We look for the strain along [100] under uniaxial stress that gives Al2AsN (P4/mmm) a density of 4.42 g/cm³, within 0.01 g/cm³, using r2SCAN calculations in VASP. You may choose from -4.5, -3, -1.5 and 0 %, and no other settings are possible.

We start at 0 % and obtain 4.39 g/cm³. So far the result is too low, and it is known that stretching a crystal usually lowers its density. The search therefore continues with −1.5 % and obtains 4.42 g/cm³. This result lies within the tolerance, and the search ends here.